# Targeting a prescribed lattice parameter a of Y2PF3 (Cmmm) via the pressure

At which pressure does Y2PF3 (Cmmm) attain a lattice parameter a of 7.895 Å (tolerance 0.005 Å)? This is addressed with r2SCAN calculations performed in VASP. Calculations are available only at the following settings: 0, 2, 4 and 6 GPa.

At 0 GPa, the initial calculation yields 7.935 Å. The result so far is too high. Given that pressure usually shortens the lattice parameters, 4 GPa is chosen next and yields 7.857 Å. The linear estimate is 2.1 GPa. The nearest setting, 2 GPa, is calculated next and gives 7.892 Å. With this result inside the tolerance, the search concludes after three runs.

For reference, the full set of runs is tabulated below in order of execution.

```
pressure (GPa)  a (Å)
0               7.935
4               7.857
2               7.892
```